# Adjusting the biaxial strain in the (10-10) plane to obtain a chosen mean nearest-neighbour distance for SiGe3O8 (R-3)

To find the biaxial strain in the (10-10) plane at which SiGe3O8 (R-3) has a mean nearest-neighbour distance of 1.8200 Å, within 0.0010 Å, a series of r2SCAN calculations was run in VASP 6.6.1. Runs can be performed at -3, -2, -1 and 0 %, and at no settings in between.

Starting from 0 %, the first result is 1.8440 Å. At this point the result is too high. It is known that stretching a crystal usually moves its atoms apart. This points the search toward -1 %, where the value is 1.8365 Å. From the last two runs, a linear estimate puts the target at about -3.2 %. The closest setting available is -3 %, and there the result is 1.8196 Å. The value is close enough to the target, and the search ends after three runs.

The table below lists all runs described above, in the order in which they were made.

```
strain (%),mean nearest-neighbour distance (Å)
0,1.8440
-1,1.8365
-3,1.8196
```